For SnSiO4 (P2), the aim is an in-plane stress of -0.986 GPa, within 0.090 GPa, and the biaxial strain in the (001) plane needed for it is sought through calculations with PBEsol in VASP. Runs could be performed at -2, -1, +1 and +2 % and at no other settings.

A first calculation at -1 % gives -0.469 GPa.

The value so far was too high. Since more stretching needs more tensile stress, the next run moved to -2 %, which gave -0.953 GPa.

The result falls within the tolerance, which concluded the search.